### AgGaS2 (I-42d): setting the in-plane stress by biaxial strain in the (110) plane

For AgGaS2 (I-42d), runs with r2SCAN in the unnamed code search for the biaxial strain in the (110) plane that brings the in-plane stress to -3.176 GPa, within 0.300 GPa. Sampling is restricted to -3, -1.5, +1.5 and +3 %, with nothing in between.

With -1.5 % as the starting point, the value is -1.584 GPa. Next is -3 %, chosen because more stretching needs more tensile stress and the value so far is too high. It gives -3.124 GPa. After two runs, -3 % gives -3.124 GPa, which meets the target of -3.176 GPa.